This report tracks a search for the biaxial strain in the (010) plane that brings the effective hole mass of WMo3Se8 (Pmm2) to 0.803 mₑ within 0.009 mₑ, using r2SCAN+rVV10 in VASP 6.6.1. Structures come from an earlier relaxation with PBE+D3(BJ). The available settings are limited to -1.5, -0.75, 0, +0.75 and +1.5 %.

At +1.5 %, the first run gives 0.767 mₑ. Since the first run, at an extreme setting, came out too low, settings on only one side are left. Next: +0.75 %, giving 0.804 mₑ. This is within tolerance of the target, so the search ends. Between the runs, linear interpolation places exactly 0.803 mₑ at about +0.770 %.